# Matching the ionisation energy to a target across films with (001) faces

Which of 14 films with (001) faces has an ionisation energy of 7.9 eV, within 0.2 eV? The ionisation energy is calculated with HSE06@PBE in GPAW 26.7.0, one candidate at a time. Geometries come from an earlier relaxation with PBE. The candidates and their band gaps, as obtained in earlier calculations:

| candidate | crystal structure | film | band gap (eV) |
|---|---|---|---|
| SiO2(001) | P4_2/mnm | 5.4 Å | 6.033 |
| HfSnO4(001) | P2/c | 10.6 Å | 3.866 |
| Ag2SO4(001) | Fddd | 15.3 Å | 2.923 |
| SnSiO4(001) | P2_1 | 9.4 Å | 4.278 |
| Si2SeO3(001) | – | 7 Å, Se at the surface | 3.543 |
| SnF2(001) | P4_12_12 | 10.6 Å | 4.369 |
| KSbS2(001) | C2/c | 5.9 Å | 2.214 |
| LiAlO2(001) | P4_12_12 | 7.9 Å | 5.401 |
| PbCO3(001) | Pnma | 8.6 Å | 4.951 |
| MoPbO4(001) | I4_1/a | 9.2 Å | 4.095 |
| Si2Ge(001) | C2/c | 6.5 Å, H-capped | 1.716 |
| KNaTe(001) | Pnma | 4.7 Å | 2.496 |
| WSBr(001) | F-43m | 5.0 Å | 1.091 |
| CaMgS2(001) | – | 10 Å, Ca at the surface | 3.901 |

Guide for the choice: in earlier results for films with (001) faces, the ionisation energy was mostly higher where the band gap was larger.

The calculation for KSbS2(001), the first candidate, yields 5.4 eV.

Below the target. Next is SnSiO4(001), whose band gap is larger at 4.278 eV, with a result of 9.5 eV.

The linear estimate is a band gap of about 3.473 eV. Of the remaining candidates, Si2SeO3(001) comes closest with 3.543 eV, and it gives 7.2 eV.

From the last two results, a linear estimate puts the target near a band gap of 3.767 eV. The next candidate is therefore HfSnO4(001), with 3.866 eV. It gives 7.3 eV.

The value falls short of the target, so the next candidate has a larger band gap. MoPbO4(001), at 4.095 eV, gives 8.0 eV.

This crystal matches the target value 7.9 eV, so the search stops after five runs.